### Locating the biaxial strain in the (001) plane at which Lu4NbAlO10 (Cc) attains a given band gap

Calculations with r2SCAN+D3(BJ) in the unnamed code are used to locate the biaxial strain in the (001) plane at which the band gap of Lu4NbAlO10 (Cc) reaches 4.094 eV to within 0.007 eV. Relaxation of the crystal structures had been carried out earlier, with PBE. Runs are limited to 0, +1.5, +3 and +4.5 %, and no intermediate settings are available.

We begin at 0 %, which gives 3.945 eV.

At the extreme setting used first, the value was too low. Settings on one side are therefore the only ones left, and +3 % was tried next. It gave 3.986 eV.

This step went the right way without reaching the target. Continuing in the same direction to +4.5 % gives 4.090 eV.

The deviation from the target is now within the tolerance. In all, three runs were made.